What share of In replaced by Sb brings the volume per atom of AlGa2InP4 (Amm2) to 22.919 Å³? We accept anything within 0.030 Å³ and find it with GFN1-xTB calculations in tblite. The settings we can run are 0, 33.3, 66.7 and 100 %, and those are the only ones available to us.

First we try 33.3 %. The result is 22.835 Å³. That falls short of the target. Since one run can't show the direction, we also try 66.7 %, which gives 22.698 Å³.

Putting a straight line through the last two results puts the target at roughly 13 %. The closest setting is 0 %, and there we get 22.905 Å³. Close enough, so no further runs are needed.